The biaxial strain in the (0001) plane at which the band gap of Si4GeC5 (P3m1) reaches 2.28 eV, within 0.01 eV, is determined from HSE06@PBE calculations performed with GPAW. Structural relaxation was performed separately, using PBEsol, before the properties were computed. The accessible settings were limited to -0.5, 0, +0.5 and +1 %, and no intermediate values were considered.

At −0.5 %, a value of 2.24 eV is obtained. The value from the first run at an extreme setting was found to be too low, which left settings on one side only. 0 % was taken next and gave 2.28 eV. The tolerance is therefore satisfied, and the search was completed after two runs.